Using PBEsol in VASP 6.6.1, we calculate the mean nearest-neighbour distance of 13 crystals that contain magnesium one at a time until one reaches 1.943 Å, within 0.050 Å. For each candidate, the mean atomic mass is known in advance, as the following table shows.

```
candidate        structure  mean atomic mass (u)
MgCd5Te4Se2           P3m1                   105
Mg2SiSnO6               Cc                    29
Mg5ZnO6               P31m                    24
BaLaMg4              F-43m                    62
LiMgPt4                P-6                   135
Na4Mg3ZnAs4          I-42m                    44
Mg2Cd2Te3S            Pmm2                    86
Ca2MgCd3Sb4             Cm                    93
MgCu2SiSe2S2          Fmm2                    50
Mg2ScPO2            I4/mmm                    26
MgAlPO5             P2_1/c                    20
TbMgPb        half-Heusler                   130
Mg3Sn2O5            I4/mmm                    39
```

For crystals that contain magnesium, earlier results indicate that the mean atomic mass and the mean nearest-neighbour distance mostly rise together, with a higher mean atomic mass going with a larger mean nearest-neighbour distance. We let this guide the search.

We start with MgAlPO5 and obtain a mean nearest-neighbour distance of 1.651 Å. The value is too low. A higher mean atomic mass should help, so we take Na4Mg3ZnAs4, whose mean atomic mass is 44 u, and obtain 2.753 Å. On a straight line through the last two points, the target corresponds to a mean atomic mass of about 26 u. We therefore take Mg2ScPO2, whose mean atomic mass of 26 u is the closest left, and obtain 2.149 Å. The linear estimate from the last two results is a mean atomic mass of roughly 20 u. Among those left, Mg5ZnO6, at 24 u, is nearest, and its calculation gives 1.971 Å. We have therefore found the crystal in question and can stop here.